We look for a lattice parameter a of 4.0198 Å, within 0.0500 Å, among 9 crystals of space group I-4 that contain oxygen. Each candidate is calculated separately. The method is rSCAN, the program VASP.

We start from the mean atomic mass, which is known for all candidates:

```
candidate  mean atomic mass (u)
TiSiO4                       23
BNO4                         15
SiPbO4                       50
BaW2PbO8                     70
SnSiO4                       35
BSbO4                        33
BAsO4                        25
BPO4                         18
MgZnNi4O8                    32
```

We choose the next candidate with a rule from earlier results. For crystals of space group I-4 that contain oxygen, the lattice parameter a is mostly larger when the mean atomic mass is higher. The first candidate is SnSiO4. Its lattice parameter a comes out as 5.2514 Å. The value is above the target. Next comes BNO4, whose mean atomic mass is lower at 15 u. The result is 3.9967 Å. So this is the crystal we were looking for.